# Tuning the mean nearest-neighbour distance of ZrSeS (single layer) by biaxial strain in its plane

At what biaxial strain in its plane does the mean nearest-neighbour distance of ZrSeS (single layer) come to 2.6027 Å, within 0.0020 Å? Calculations with optB88-vdW in CP2K 2026.2 will settle this. It is worth stating the constraint explicitly: the only settings available for runs are -1.5, 0, +1.5 and +3 %.

The first calculation is done at 0 %. It gives 2.6132 Å.
The value so far is too high. Since stretching a crystal usually moves its atoms apart, the next setting should lie on the side this indicates, and so we take -1.5 %, which gives 2.6014 Å.
This meets the target: at -1.5 % the value is 2.6014 Å, after two runs in all.